### Finding the share of As replaced by P that gives AlInAs2 (Cm) a chosen effective hole mass

Our target is an effective hole mass of 0.294 mₑ for AlInAs2 (Cm), within 0.008 mₑ. We vary the share of As replaced by P and calculate each setting with r2SCAN in VASP. Here the calculation accepts only a few settings, namely 0, 16.7, 50, 83.3 and 100 %.

At 0 %, our first run yields 0.210 mₑ. Our first choice is the setting at one end of the range, and the result is too low. Only one side is left to search. We continue with 16.7 %, which gives 0.236 mₑ.

The last two runs, joined by a straight line, put the target at about 54 %. We take 50 % as the nearest setting and find 0.291 mₑ. That meets the target: at 50 % the value is 0.291 mₑ.